The question is at what pressure the volume per atom of ScNbO4 (P-4m2) equals 10.500 Å³, give or take 0.020 Å³. Each run is a PET-OMat-S+D3(BJ) calculation in UPET. The choice is limited to 0, 2, 4 and 8 GPa. Settings in between can't be run.

We start at 0 GPa and get 10.737 Å³. So far the result is too high. We know that pressure lowers the volume per atom. That points to 2 GPa, which gives 10.620 Å³. A straight line through the last two runs reaches the target at about 4.1 GPa. The nearest available setting is 4 GPa, which gives 10.511 Å³. Close enough to the target of 10.500 Å³. The search ends after three runs.